At which biaxial strain in the (111) plane does the volume per atom of FeNi6Pt (Fm-3m) reach 10.790 Å³, within 0.030 Å³? I answer this with EAM calculations in LAMMPS 22 Jul 2025. My calculations cover -2, -1, 0, +1 and +2 % and nothing else.

Starting at 0 %, I get 11.069 Å³.
So far the result is too high, and stretching a crystal usually gives it more volume. I therefore tried -2 % next and got 10.770 Å³.
This falls within the tolerance, so I ended the search.
By interpolation between the runs, the value would be exactly 10.790 Å³ at about -1.87 %.